This memo records a search for the pressure at which Mo (bcc) reaches a lattice parameter a of 3.094 Å, give or take 0.002 Å. All runs use PBEsol in the unnamed plane-wave code. My runs are limited to 0, 5, 10 and 15 GPa.

Starting point: 0 GPa, with a result of 3.129 Å.

It is known that pressure usually shortens the lattice parameters. The value I have is too high, so I stepped to 10 GPa on the appropriate side and obtained 3.095 Å. This is close enough to the target of 3.094 Å, and the search ends after two runs.